Our question is at what biaxial strain in the (0001) plane the mean nearest-neighbour distance of MoC (WC type) reaches 2.183 Å, allowing a tolerance of 0.001 Å. To answer it, we run calculations with LDA in Quantum ESPRESSO 7.5. Only -0.75, 0, +0.75 and +1.5 % are available as settings for the runs, and any answer must be chosen from among them.

We begin with a first run at 0 %, which gives 2.169 Å.
Because the current value is too low, we need to push it the other way. Here a basic physical fact helps: stretching a crystal usually moves its atoms apart. Following it, we choose +0.75 % and obtain 2.176 Å.
From a linear estimate based on the latest two runs, the target should be reached at about +1.50 %. We choose +1.5 % as the nearest setting and obtain 2.183 Å.
This is close enough to 2.183 Å to count as a match, so no further runs are needed. In total we made three runs.